At which biaxial strain in the (0001) plane does the density of MgZn6O7 (R3m) come to 5.227 g/cm³, within 0.009 g/cm³? This was determined from rigid-ion Morse calculations in LAMMPS. The available settings are limited to 0, +1, +2 and +3 %.

The initial run was done at 0 % and yields 5.350 g/cm³. The value so far is too high. Since stretching a crystal usually lowers its density, the next run uses +1 %, which gives 5.290 g/cm³. A straight line through the last two runs reaches the target at about +2.1 %. The nearest available setting is +2 %, which gives 5.232 g/cm³. That lies within the tolerance, and no further runs were needed.

The runs are summarized in the following table, in chronological order.

| strain (%) | density (g/cm³) |
|---|---|
| 0 | 5.350 |
| 1 | 5.290 |
| 2 | 5.232 |